Among 12 single layers that contain iodine, one with an ionisation energy of 6.7 eV within 0.1 eV is sought. Each candidate is calculated separately using r2SCAN in VASP. Structural relaxation had been carried out beforehand with PBEsol.

From earlier calculations, the band gap of each candidate is known. The values are given in the following table.

| candidate | band gap (eV) |
|---|---|
| TaSeSI2 | 1.58 |
| NbSI2 | 0.74 |
| NbSeSI2 | 1.61 |
| TaNbSe2S2I4 | 1.62 |
| KI | 4.87 |
| Sb2PICl2 | 1.20 |
| GeIBr | 2.25 |
| NbI2O | 1.23 |
| GeI2 | 2.41 |
| Na2ReI4Br2 | 1.64 |
| CaMg2I6 | 4.20 |
| TlI | 3.03 |

Earlier results for single layers that contain iodine show that those with a larger band gap mostly have a higher ionisation energy. This was used to guide the choice. For the first candidate, Na2ReI4Br2, the result is 6.5 eV. The result is too low, so a crystal with a larger band gap is chosen next: GeI2, with 2.41 eV. It gives 5.9 eV. For GeI2, the result moved away from the target despite the rule of thumb. This indicates that band gap alone is not decisive. Because the result is too low, CaMg2I6 is calculated next, as its band gap of 4.20 eV is larger. It gives 6.7 eV. The search ends here, as this crystal fits the target. In total, three runs were made.